**Adjusting biaxial strain in its plane to set the minimum direct gap of GaInSe2 (single layer)**

Objective: find the biaxial strain in its plane at which the minimum direct gap of GaInSe2 (single layer) reaches 1.500 eV within 0.030 eV. Each run is a PBEsol calculation in GPAW 26.7.0. Runs are available only at the following settings: 0, +1, +2 and +3 %.

First run: setting +1 %, result 1.686 eV.
This is above the target. One run does not show in which direction to move, so a second run is made at 0 %. It gives 1.886 eV.
A straight line through the last two runs reaches the target at about +1.9 %. The nearest available setting is +2 %, which gives 1.498 eV.
The search is terminated: the tolerance is satisfied after three runs.